## The strain along [1-100] under uniaxial stress that gives Pd3P2S8 (P-3m1) a chosen transverse strain

Calculations with PBE+D3(BJ), run in VASP 6.6.1, were used to find the strain along [1-100] under uniaxial stress that brings the transverse strain of Pd3P2S8 (P-3m1) to 0.430 %, allowing a deviation of 0.090 %. For this question the available runs cover -3, -1.5, +1.5 and +3 % only.

The first run, at -3 %, gives 0.962 %. The value so far is too high, and since a crystal that is stretched in one direction usually shrinks across it, the next setting to try is -1.5 %, which gives 0.441 %. The result lies within the allowed deviation from the target, so the search ends after two runs.